Goal: find, among 13 crystals that contain boron, a crystal with an elastic constant C11 of 281.87 GPa, within 10.00 GPa. We run PET-OMat-S in UPET on one candidate at a time.

The table below collects the formation energy of the candidates, as found in earlier calculations.

```json
[
  {"candidate": "Li3Nb2Ir3B", "structure": "R3m", "formation energy (eV/atom)": -0.1747},
  {"candidate": "B4As2PN", "structure": "R3m", "formation energy (eV/atom)": 0.0165},
  {"candidate": "Cd3Ge3B2C2", "structure": "P-6m2", "formation energy (eV/atom)": 0.8790},
  {"candidate": "AlInB4N6", "structure": "P3m1", "formation energy (eV/atom)": -0.5176},
  {"candidate": "Al3Ga4BAs4N4", "structure": "P3m1", "formation energy (eV/atom)": -0.2233},
  {"candidate": "AlB4P4N", "structure": "R3m", "formation energy (eV/atom)": -0.5637},
  {"candidate": "Hf6SiSnB", "structure": "P-6", "formation energy (eV/atom)": -0.4643},
  {"candidate": "BaZn2B2", "structure": "I4/mmm", "formation energy (eV/atom)": 0.4058},
  {"candidate": "GaBAsN", "structure": "R3m", "formation energy (eV/atom)": -0.2700},
  {"candidate": "LiMg4B3N6", "structure": "Im-3m", "formation energy (eV/atom)": -0.8122},
  {"candidate": "In3BSbP3", "structure": "P3m1", "formation energy (eV/atom)": 0.2116},
  {"candidate": "Co3B", "structure": "P-3m1", "formation energy (eV/atom)": 0.0416},
  {"candidate": "NbSn2B", "structure": "R3m", "formation energy (eV/atom)": 0.2101}
]
```

Earlier results for crystals that contain boron show that those with a higher formation energy mostly have a lower elastic constant C11. We can use that to guide the choice.

We start with AlInB4N6, and its elastic constant C11 comes out at 425.67 GPa.

Too high. Next is B4As2PN, whose formation energy is higher at 0.0165 eV/atom, and it gives 75.78 GPa.

A linear estimate from the last two runs points to a formation energy of around -0.2981 eV/atom. So next is GaBAsN, at -0.2700 eV/atom, and the result is 278.31 GPa.

So this is the crystal we were looking for.